For CsVMo2O8 (P-3m1), the density is to reach 4.36 g/cm³, within 0.05 g/cm³. The pressure needed for this is found with PBEsol calculations in Quantum ESPRESSO. Runs are available only at 0, 2, 4 and 8 GPa.

A first run is made at 0 GPa. The result is 3.81 g/cm³. The result so far is too low. Since pressure raises the density, the next setting is 4 GPa. It gives 4.24 g/cm³.

The target is not yet reached, though the step went the right way. The next run at 8 GPa gives 4.51 g/cm³. No setting meets the target of 4.36 g/cm³. It lies between the results for 4 GPa and 8 GPa, which are neighbours. Both miss the tolerance. The nearest result is 4.24 g/cm³, from 4 GPa. Linear interpolation puts the target at about 5.8 GPa.